**Finding a crystal with a chosen formation energy among crystals that contain germanium**

The question is which of 10 crystals that contain germanium has a formation energy of −2.502 eV/atom, within 0.100 eV/atom. I calculate the formation energy for one candidate at a time with PBEsol in Quantum ESPRESSO.

From earlier calculations I already have the volume per atom for every candidate:

\begin{tabular}{lrr}
\hline
candidate & structure & volume per atom (Å³) \\
\hline
GeSn2Se3 & P-3m1 & 24.5 \\
Ge3Sn & I-42d & 20.5 \\
W2Mo2Si5Ge3 & Pm & 13.9 \\
ZrHfSi3GeN8 & Pm & 12.4 \\
Hf2SiGeO8 & P3m1 & 23.4 \\
Pt2Ru2Si3Ge & Pm & 14.3 \\
Si5Ge & I-4m2 & 20.4 \\
NiPd3Si2Ge2 & Pm & 14.5 \\
LaTiAlGeO6 & F-43m & 11.0 \\
Pd2Pt2Si3Ge & Pm & 15.0 \\
\hline
\end{tabular}

Among crystals that contain germanium, a larger volume per atom has mostly gone with a higher formation energy in earlier results. I let this guide my choice.

For the first candidate, Pt2Ru2Si3Ge, the result is −0.648 eV/atom.

With the result above the target, I go to a smaller volume per atom and calculate LaTiAlGeO6 (11.0 Å³). It gives −2.762 eV/atom.

From a straight line through the previous two points, I expect the target at a volume per atom of roughly 11.4 Å³. I calculate ZrHfSi3GeN8 (12.4 Å³), the nearest one left, and obtain −0.993 eV/atom.

Outcome: no crystal found. The window for the volume per atom set by the results and the search rule runs from 11.0 Å³ to 12.4 Å³, and I have no untried candidate inside it. Closest result: LaTiAlGeO6, −2.762 eV/atom.